This problem asks for the biaxial strain in the (110) plane that brings the volume per atom of InAgSe2 (I-42d) to 27.416 Å³, within 0.020 Å³. Each run is an LDA calculation in SIESTA. Runs are possible at -0.5, 0, +0.5 and +1 %, and at no intermediate or other setting.

At +0.5 %, the first calculation yields 27.310 Å³. With the value too low, the choice of the next setting follows from physics: stretching a crystal usually gives it more volume. The run at +1 % gives 27.425 Å³.

The target is thus met within the tolerance, and the search concludes after two runs. By interpolation between the runs, a value of exactly 27.416 Å³ corresponds to about +0.961 %.